Target: a density of 4.39 g/cm³ for Mg2Al3InO8 (R-3m), to within 0.01 g/cm³, by varying the biaxial strain in the (10-10) plane. Calculations were done with SevenNet-l3i5 in SevenNet. Only -4.5, -3, -1.5 and 0 % can be used as settings for the runs.

The first run, at 0 %, gives 4.16 g/cm³. The value so far is too low. Since stretching a crystal usually lowers its density, the next run uses −1.5 %, which gives 4.24 g/cm³.

Drawing a straight line through the last two results suggests about −4.3 %. The nearest setting we can use is −4.5 %, giving 4.39 g/cm³. Close enough to 4.39 g/cm³, so the search is complete.